Which of 9 crystals of four elements has a formation energy of −0.88 eV/atom, within 0.10 eV/atom? The formation energy is calculated with r2SCAN in VASP 6.6.1, one candidate at a time. Known values of the mean nearest-neighbour distance, from earlier calculations, are listed for each candidate below.

| candidate | structure | mean nearest-neighbour distance (Å) |
|---|---|---|
| CoPd3Te2Se2 | P3m1 | 2.641 |
| BeCu2SnSe4 | Aem2 | 2.317 |
| YSc2In2N5 | R3m | 2.309 |
| LuY2ScO6 | R3 | 2.158 |
| Al3Ga3In2N8 | Pm | 1.931 |
| HfTi2SnO8 | Imm2 | 1.973 |
| ZrSn2Pb3O9 | Cm | 2.116 |
| Hf2TiVO8 | Imm2 | 1.959 |
| TaNb3C2N2 | Pm | 2.225 |

For crystals of four elements, earlier results show that the formation energy is mostly higher where the mean nearest-neighbour distance is larger. This helps in choosing which candidate to try.

First comes Hf2TiVO8, with a formation energy of −3.40 eV/atom. Since the value is too low, BeCu2SnSe4 is chosen next for its larger mean nearest-neighbour distance, 2.317 Å. It gives −0.42 eV/atom. A straight line through the last two results reaches the target at a mean nearest-neighbour distance near 2.262 Å. Next is TaNb3C2N2, closest at 2.225 Å, which gives −0.85 eV/atom. This crystal is the one that was looked for, and the search ends after three runs.